Matching a wanted band gap among crystals that contain selenium

My aim was a crystal with a band gap of 1.494 eV, within 0.070 eV, chosen from 13 crystals that contain selenium. I calculated each candidate's band gap in turn with PBEsol in GPAW 26.7.0. The atomic positions and cells had been relaxed with r2SCAN before I ran these calculations.

Each candidate's mean atomic mass was available before the search:

| candidate | structure | mean atomic mass (u) |
|---|---|---|
| Cd3HgTe2Se2 | P3m1 | 118.87 |
| ZrZnCu2Se4 | I-42m | 74.95 |
| ZnBeTeSe | Pmm2 | 70.24 |
| K2SeBr6 | Fm-3m | 70.73 |
| AgAuSeS | R3m | 103.97 |
| CdCu2GeSe4 | I-42m | 78.50 |
| KNaH2Se2 | Pm | 37.01 |
| Cd4TeSe2S | P-42m | 95.91 |
| Hg6Te3SeS2 | Pmmm | 144.12 |
| Ga4Te2Se3S | Cm | 80.31 |
| ZnCd3PbTe4Se | C222 | 119.92 |
| PdSe2 | Pa-3 | 88.12 |
| Ge6Te3SeS2 | Pmmm | 80.14 |

For crystals that contain selenium, earlier results show a clear tendency: a higher mean atomic mass mostly comes with a smaller band gap. I let this guide the choice. The first candidate is Hg6Te3SeS2, and its band gap comes out as 0.000 eV. That is too low, so next comes a crystal with a lower mean atomic mass: PdSe2, with 88.12 u. It gives 0.000 eV. The value is too low, so the next candidate has a lower mean atomic mass: KNaH2Se2, at 37.01 u, giving 2.290 eV. That is too high, so next comes a crystal with a higher mean atomic mass: ZnBeTeSe, with 70.24 u. It gives 1.460 eV. This is the crystal I was looking for, and the search ends after four runs.